For ZnTe (wurtzite), the biaxial strain in the (11-20) plane is sought at which the minimum direct gap equals 1.226 eV within a tolerance of 0.008 eV. The minimum direct gap is calculated with AM05 using VASP 6.6.1. All calculations used structures that had previously been relaxed with HSE06. Calculations are available only at -3, -1.5, 0, +1.5 and +3 %.

The first run, at 0 %, gives 1.163 eV. The value lies below the target, but with only one point the direction in which to proceed is undetermined. A run at +3 % gives 0.777 eV.

As the last step increased the deviation from the target, the direction is reversed. The calculation at -1.5 % yields 1.224 eV. The value is thus close enough to the target of 1.226 eV, and the search concludes.